### Finding the wanted minimum direct gap among crystals that contain zinc

This exercise looks for a minimum direct gap of 3.9 eV, within 0.1 eV, among 11 crystals that contain zinc. Candidates are run one after the other with r2SCAN+rVV10 in VASP 6.6.1. These calculations start from structures relaxed with r2SCAN. The following table gives the known mean atomic mass for each candidate.

| candidate | mean atomic mass (u) |
|---|---|
| MgZn7Se2S6 (P3m1) | 52.02 |
| MgZnTe2 (R3m) | 86.22 |
| Mg2ZnCdO4 (P4/mmm) | 36.30 |
| ZnSiAs2 (I-42d) | 60.83 |
| ZnBeS2 (Pmc2_1) | 34.63 |
| ZnCd5SeS5 (P2) | 72.23 |
| ZnBeTe2 (Pmc2_1) | 82.40 |
| ZnIn4CdSe8 (C2) | 90.63 |
| ZnSiO3 (Imm2) | 28.29 |
| ZnSiO3 (R-3) | 28.29 |
| Zn4PbTe4Se (R3m) | 105.81 |

Earlier results for crystals that contain zinc show that those with a higher mean atomic mass mostly have a smaller minimum direct gap. This guides the choice of the next candidate. Starting with ZnSiO3 (R-3), we get 4.9 eV. The value is too high. MgZn7Se2S6, with a higher mean atomic mass of 52.02 u, comes next and gives 2.1 eV. Drawing a straight line through the last two results gives a mean atomic mass of about 36.77 u for the target. Next, then, is Mg2ZnCdO4 (36.30 u), with 2.9 eV. This is too low, so the next candidate has a lower mean atomic mass: ZnBeS2, with 34.63 u. It gives 3.9 eV. The search ends with this crystal, which meets the target after four runs.